## Choice of biaxial strain in the (001) plane to reach a specified density for ZrSO (P2_13)

Using VASP with PBEsol, a series of runs is made to locate the biaxial strain in the (001) plane at which the density of ZrSO (P2_13) matches 5.05 g/cm³ to within 0.01 g/cm³. It should be borne in mind that the workflow permits runs at 0, +0.75, +1.5 and +2.25 % alone.

At +0.75 %, the starting point, the result is 5.01 g/cm³.

It is known that stretching a crystal usually lowers its density. With the present value too low, the search therefore moves to 0 %, which returns 5.05 g/cm³.

The result is within tolerance, which concludes the search.